### Screening crystals of three elements for a target elastic constant C11

The aim is to find, among 10 crystals of three elements, one with an elastic constant C11 of 509.08 GPa within 10.00 GPa. Candidates are calculated one by one using PET-MAD-S 1.6 in UPET. For reference, the table below lists the volume per atom of every candidate, taken from earlier calculations.

<table>
<tr><th>candidate</th><th>structure</th><th>volume per atom (Å³)</th></tr>
<tr><td>NbGaS4</td><td>R-3m</td><td>19.2</td></tr>
<tr><td>NbGaN2</td><td>P3m1</td><td>12.3</td></tr>
<tr><td>SnNF</td><td>half-Heusler</td><td>11.8</td></tr>
<tr><td>TiMoN2</td><td>R3m</td><td>11.8</td></tr>
<tr><td>Zr3Si3N8</td><td>R-3m</td><td>11.1</td></tr>
<tr><td>TaW2N3</td><td>R32</td><td>10.4</td></tr>
<tr><td>ZnSn2Te3</td><td>P-3m1</td><td>29.1</td></tr>
<tr><td>Cs4PCl</td><td>P-6m2</td><td>40.3</td></tr>
<tr><td>Ta4Nb3C7</td><td>R-3m</td><td>11.2</td></tr>
<tr><td>Zr4HfN5</td><td>R-3m</td><td>12.1</td></tr>
</table>

The choice of candidate is guided by earlier results for crystals of three elements: in these, the volume per atom and elastic constant C11 mostly move in opposite directions, so a larger volume per atom points to a lower elastic constant C11.

1. The first candidate is Zr3Si3N8, with a calculated elastic constant C11 of 421.28 GPa.
2. Since the value is too low, TaW2N3 is tried next because of its smaller volume per atom of 10.4 Å³. Its result is 509.50 GPa.

The result for TaW2N3, 509.50 GPa, lies close enough to 509.08 GPa, and the search ends after two runs.